The task is to find which of 12 crystals that contain tantalum has an effective electron mass of 0.90 mₑ, within 0.05 mₑ. The effective electron mass is calculated for one candidate at a time, with PBE in VASP 6.6.1.

For each candidate, the band gap is already known from previous calculations. The table collects these values.

| candidate | band gap (eV) |
|---|---|
| TaNbAg2O6 (C2/c) | 2.21 |
| Ba2TaSbO6 (R-3) | 1.86 |
| SrYTaZnO6 (F-43m) | 2.51 |
| Y2TaNbO8 (P1) | 2.86 |
| Ba2LaTaO6 (R-3) | 3.65 |
| NaLiTaNbSe6 (R3) | 0.59 |
| TaInSi2O8 (I-4m2) | 3.56 |
| NaMg2Ta3O10 (P4/mmm) | 1.47 |
| Ba2TaBiS6 (R-3) | 0.88 |
| TaCrO4 (Cmcm) | 1.27 |
| TaSbN2O (Fmmm) | 0.37 |
| TaNbAs2O10 (Pmc2_1) | 2.74 |

For crystals that contain tantalum, earlier results link band gap and effective electron mass. A higher value of one mostly comes with a higher value of the other. The choice of candidates follows this.

Candidate 1 is TaSbN2O, with an effective electron mass of 0.22 mₑ. The target is higher than this. A larger band gap is needed. Ba2TaSbO6, with 1.86 eV, yields 0.48 mₑ. This result is too low. A crystal with a larger band gap is therefore next. This is Y2TaNbO8, with a band gap of 2.86 eV. It gives 1.79 mₑ. By a straight line through the last two points, the target lies near a band gap of 2.18 eV. Of the candidates left, TaNbAg2O6 is closest, with 2.21 eV. It yields 0.78 mₑ. A linear estimate gives about 2.29 eV for the band gap. Among the remaining crystals, SrYTaZnO6 at 2.51 eV is nearest. It gives 0.78 mₑ. This is below the target. The next crystal is TaNbAs2O10, whose band gap of 2.74 eV is larger. It gives 0.87 mₑ. The result matches the target of 0.90 mₑ within the tolerance. The search ends with this crystal.